Aim: the share of O replaced by N that brings the maximum gap near the Fermi level of Si3GeO8 (C2/m) to 3.056 eV, within 0.020 eV. Method: PBEsol in VASP. The set of settings I can compute is fixed to 0, 4.17, 6.25 and 12.5 %, and no other setting can be checked.

I start at 6.25 %. The result is 3.002 eV. With the value below the target and only one run done, I probe at 4.17 %. The result is 3.058 eV. This is within the tolerance, so I stop here.